HfVO4 (I-4m2): control of the mean nearest-neighbour distance by variation of the biaxial strain in the (001) plane

The biaxial strain in the (001) plane at which the mean nearest-neighbour distance of HfVO4 (I-4m2) reaches 1.9691 Å, within 0.0007 Å, is determined from calculations with PBE in VASP 6.6.1. The settings accessible to the calculations are restricted to -3, -2, -1 and 0 %.

A first run at -1 % gives 1.9645 Å. The last value was found to be too low. This points to the side of 0 %, because stretching a crystal usually moves its atoms apart, and a value of 1.9693 Å was obtained with that setting. This result meets the target within the tolerance. The search was accordingly concluded, two runs having been made in all.